Search over biaxial strain in the (0001) plane for the target maximum zone-centre phonon frequency without LO shift of GeSnTe2 (R-3m)

The aim here is to find the biaxial strain in the (0001) plane at which GeSnTe2 (R-3m) has a maximum zone-centre phonon frequency without LO shift of 130.3 cm⁻¹, to within 0.5 cm⁻¹. The runs were done with PBEsol in VASP. Calculations are available only at the following settings: 0, +1.2, +2.4 and +3.6 %.

A first calculation at +1.2 % yields 137.1 cm⁻¹. Too high so far, and one point is not enough to choose a direction. The second run, at 0 %, gives 140.6 cm⁻¹.

From the last two runs, a linear estimate places the target at about +3.5 %. At +3.6 %, the closest available setting, the result is 130.1 cm⁻¹. The search is finished: the result lies within the tolerance, reached in three runs.